## Target lattice parameter c of Na2Au2TeSe (P4mm): search over the pressure

The pressure is varied until the lattice parameter c of Na2Au2TeSe (P4mm) lies within 0.0030 Å of 7.2729 Å. The lattice parameter c is obtained with r2SCAN in the unnamed plane-wave code. Only the settings 0, 0.5, 1 and 1.5 GPa are available for calculation.

At 0 GPa, the first run yields 7.3166 Å. The search has so far given a value that is too high. We used the fact that pressure usually shortens the lattice parameters to choose the next setting. That setting is 1 GPa. The result is 7.2734 Å. At 1 GPa, the result of 7.2734 Å meets the target. This required two runs.